For GaAlN2 (P3m1), which biaxial strain in the (0001) plane gives an effective hole mass of 0.620 mₑ, within 0.005 mₑ? Each run is a GLLB-SC calculation in GPAW 26.7.0. The geometries come from an earlier relaxation with PBEsol. The set of possible settings is fixed. It consists of 0, +0.8, +1.6 and +2.4 %.

A first calculation at 0 % yields 0.658 mₑ. The first run used a setting at one end of the range. Its result was too high. Only settings on one side remain. The next run uses +1.6 % and gives 0.562 mₑ.

By a linear estimate the target lies near +0.63 %. The nearest setting available is +0.8 %. Result: 0.619 mₑ. The tolerance is met. The search stops here.